**Which share of Ru replaced by Rh gives Ru (fcc) the desired density**

For Ru (fcc), we search for the share of Ru replaced by Rh that gives a density of 12.675 g/cm³ within 0.006 g/cm³. The runs use PET-OMAD-S in UPET 0.3.1. Calculations are available only at 0, 25, 50, 75 and 100 %.

Run one uses 75 % and gives 12.661 g/cm³. Too low so far. With one run, the way is unclear. We test 25 %, which gives 12.605 g/cm³. Wrong direction. The next setting, 100 %, lies on the other side and gives 12.678 g/cm³. The tolerance is met, and the search ends here. Interpolated, the setting for exactly 12.675 g/cm³ is about 95.6 %.